Here the question is which of 9 crystals of space group I-42d reaches a minimum direct gap of 1.190 eV within 0.100 eV, answered by calculating one candidate at a time with LDA in Quantum ESPRESSO 7.5. The mean atomic mass is already known for every candidate and is listed below.

| candidate | mean atomic mass (u) |
|---|---|
| SiO2 | 20.0 |
| CdGeP2 | 61.7 |
| Al2AsP | 40.0 |
| LiGaTe2 | 83.0 |
| GaAlN2 | 31.2 |
| InAlN2 | 42.5 |
| GaAgTe2 | 108.2 |
| GeO2 | 34.9 |
| MgGeN2 | 31.2 |

For crystals of space group I-42d, earlier results indicate that the minimum direct gap is mostly smaller where the mean atomic mass is higher. This relation was used to choose candidates. The first candidate is MgGeN2, with a calculated minimum direct gap of 2.826 eV. The value lies above the target. The search therefore moves to CdGeP2, whose mean atomic mass of 61.7 u is higher, and obtains 0.838 eV. Since the value is below the target, the next choice is InAlN2, whose mean atomic mass is lower at 42.5 u. The result is 1.487 eV. At the end of the search, no candidate matched. The results so far, combined with the rule that guided the selection, narrow the expected mean atomic mass to values between 42.5 u and 61.7 u. No candidate left untried falls within these bounds. The closest result, 1.487 eV, was obtained for InAlN2 over three runs in total.